At which pressure does the lattice parameter c of Sc2GeTe3Se (Imm2) come to 11.4469 Å, within 0.0080 Å? Calculations with PET-OMAD-S, run in UPET, are used to settle this. Calculations are limited to a fixed set of settings, namely 0, 0.5, 1 and 1.5 GPa.

Starting at 0 GPa, the workflow obtains 11.5094 Å. The latest result is too high. The next setting is taken from the side indicated by the fact that pressure usually shortens the lattice parameters, so the search proceeds to 0.5 GPa, where the value is 11.4692 Å.

A straight line through the last two runs reaches the target at about 0.78 GPa. The nearest available setting is 1 GPa, which gives 11.4308 Å. Because the results for the neighbouring settings 0.5 GPa and 1 GPa bracket the target of 11.4469 Å without either lying within the tolerance, no setting is selected. The nearer one is 1 GPa, which gives 11.4308 Å. A straight line through both results meets the target at approximately 0.79 GPa.